This entry identifies which of 8 films that contain vanadium has a density of states near the Fermi level of 0.987 states/eV per atom, within 0.020 states/eV per atom. It calculates the density of states near the Fermi level for one candidate at a time with PBE in VASP 6.6.1. The table below lists the mean nearest-neighbour distance for each candidate, taken from earlier calculations.

| candidate | crystal structure | film | mean nearest-neighbour distance (Å) |
|---|---|---|---|
| Hf3V2W5C5(11-20) | – | 8 Å, V at the surface | 2.09 |
| VWN2(100) | Imm2 | 7.1 Å | 2.06 |
| Sr2VO4(001) | I4/mmm | 19.2 Å | 2.12 |
| VMoAs2(10-10) | P-3m1 | 11.4 Å | 2.47 |
| TiVO4(100) | Cmmm | 9.8 Å | 1.87 |
| VNiPt(110) | Imm2 | 10.8 Å | 2.53 |
| V3CN2(10-10) | P-3m1 | 10.1 Å | 1.94 |
| VWO4(100) | Cmmm | 10.0 Å | 1.91 |

The search relies on a trend from earlier results for films that contain vanadium: where the mean nearest-neighbour distance is larger, the density of states near the Fermi level is mostly higher as well.

The search starts with V3CN2(10-10), whose density of states near the Fermi level comes out at 0.757 states/eV per atom.

Too low. A candidate with a larger mean nearest-neighbour distance follows, namely Sr2VO4(001) at 2.12 Å, and yields 0.361 states/eV per atom.

The step to Sr2VO4(001) goes the wrong way despite the rule of thumb. The mean nearest-neighbour distance guides the search only roughly. Since the value lies below the target, the search picks VNiPt(110), whose mean nearest-neighbour distance of 2.53 Å is larger. It gives 0.990 states/eV per atom.

The search ends here, after three runs, with this crystal as the answer.